The goal is a Debye temperature of 478.18 K for ZrHfCo4Si4 (Cmmm), within 3.00 K. We vary the share of Co replaced by Ni and calculate with MACE-MPA-0 in MACE. Calculations are available only at 0, 25, 50, 75 and 100 %.

We start at 25 %. This gives 493.76 K. The value lies above the target. A second run, at 75 %, gives 465.25 K and shows the direction.

A straight line through the last two points meets the target near 52 %. We take 50 %, the nearest setting, which gives 480.14 K. With 480.14 K at 50 %, the target of 478.18 K is met after three runs.